**The share of Sn replaced by Sb at which Ag3Sn (Pmmn) reaches a set volume per atom**

The volume per atom of Ag3Sn (Pmmn) depends on the share of Sn replaced by Sb. The aim is a value of 18.994 Å³, within 0.030 Å³. The runs use r2SCAN in VASP 6.6.1. Calculations are available only at 0, 25, 50, 75 and 100 %.

A first calculation at 50 % yields 19.144 Å³.

The target is lower than this. To learn which way to go, a second run is made at 75 %. It yields 19.286 Å³.

The straight line through the last two points gives 24 %. The nearest possible setting is 25 %. There the value is 18.992 Å³.

The result matches the target of 18.994 Å³ within the tolerance. No further run is needed.